We look for a crystal among 11 crystals of space group I-4m2 with a c-axis lattice thermal conductivity at 300 K of 17.50 W/(m K). A deviation of up to 2.00 W/(m K) is accepted. Each candidate is calculated separately with GPAW at the PBEsol level.

Known values of mean atomic mass for the candidates:

```
candidate	mean atomic mass (u)
In2BP3	55.6
Al3As2P	43.6
Si4GeSn	50.6
KLiZnTe2	73.3
AlB2AsP2	30.9
Al2BP3	26.3
Al2InAs3	65.6
KLiCdTe2	82.7
TiGeO4	30.7
B3AsN2	22.6
AlGa2Sb3	88.6
```

Earlier results for crystals of space group I-4m2 show a trend. Those with a higher mean atomic mass mostly have a lower c-axis lattice thermal conductivity at 300 K. We use this to guide the choice.

The search begins with KLiCdTe2, which gives 0.50 W/(m K).

The value falls short. Al2InAs3 has a lower mean atomic mass, namely 65.6 u. We calculate it and get 12.27 W/(m K).

A linear estimate from the last two points suggests a mean atomic mass near 58.0 u. The closest remaining crystal is In2BP3, at 55.6 u. The result is 8.05 W/(m K).

The result for In2BP3 does not follow the trend. The mean atomic mass is not the only thing that counts. Since the value is too low, we look for a lower mean atomic mass. Si4GeSn has 50.6 u. It gives 17.11 W/(m K).

This crystal meets the target of 17.50 W/(m K) within the tolerance. We stop here, after four runs.